Searching among crystals of three elements for a crystal with a chosen maximum zone-centre phonon frequency without LO shift

Which of 12 crystals of three elements has a maximum zone-centre phonon frequency without LO shift of 921.6 cm⁻¹, to within 30.0 cm⁻¹? The maximum zone-centre phonon frequency without LO shift is calculated for one candidate after another with SevenNet-0 in SevenNet. Listed here is mean nearest-neighbour distance for the candidates, as found in earlier calculations.

| candidate | structure | mean nearest-neighbour distance (Å) |
|---|---|---|
| NaInO | half-Heusler | 2.6488 |
| VMnBi2 | P-3m1 | 2.8598 |
| YAlO3 | cubic perovskite | 2.0122 |
| BaSO4 | Cmcm | 1.7017 |
| LiCdF3 | cubic perovskite | 2.3899 |
| Ti5SnC6 | C2/m | 2.1703 |
| Zr2SeN | P4/mmm | 2.5175 |
| TiSn3Se8 | R-3m | 2.6527 |
| LaCrO3 | P6_3/mmc | 2.0863 |
| Co3Sn2Te2 | R-3m | 2.5420 |
| InNiAg | P3m1 | 2.7010 |
| Mg2V2O7 | C2/m | 1.8084 |

Guiding the choice is a rule from earlier results for crystals of three elements: as mean nearest-neighbour distance rises, maximum zone-centre phonon frequency without LO shift mostly falls.

1. The search begins with Zr2SeN, which gives 331.4 cm⁻¹.
2. Too low. Next is Mg2V2O7, whose mean nearest-neighbour distance of 1.8084 Å is smaller, with a result of 910.1 cm⁻¹.

That matches 921.6 cm⁻¹ closely enough, so the search stops after two runs.